We seek a crystal among 12 crystals of space group P-6m2 with a density of states near the Fermi level of 0.892 states/eV per atom, within 0.030 states/eV per atom. The density of states near the Fermi level is computed for one candidate at a time. The calculations use rSCAN in GPAW 26.7.0. The structures used here come from a relaxation with rev-vdW-DF2.

For every candidate, the mean atomic mass is already known. It is listed below.

| candidate | mean atomic mass (u) |
|---|---|
| CdSiS2 | 51.2 |
| NbReTe2S2 | 99.7 |
| CdSiO2 | 43.1 |
| GaBPN | 31.4 |
| CdSiSe2 | 74.6 |
| WMoP2Br2 | 83.6 |
| NbPI | 83.6 |
| ZrWSn2S4 | 80.1 |
| NbReS4 | 67.9 |
| NbMoSe4 | 84.1 |
| ReTeSe | 130.9 |
| ReSnTe4 | 135.9 |

Among crystals of space group P-6m2, a higher mean atomic mass mostly goes with a higher density of states near the Fermi level. Earlier results show this. We use it to pick the next candidate.

The search begins with CdSiO2. It gives 0.046 states/eV per atom. The result lies below the target. So we move to a higher mean atomic mass. ReTeSe, with 130.9 u, gives 0.919 states/eV per atom. This matches the target of 0.892 states/eV per atom. The crystal sought is found after two runs.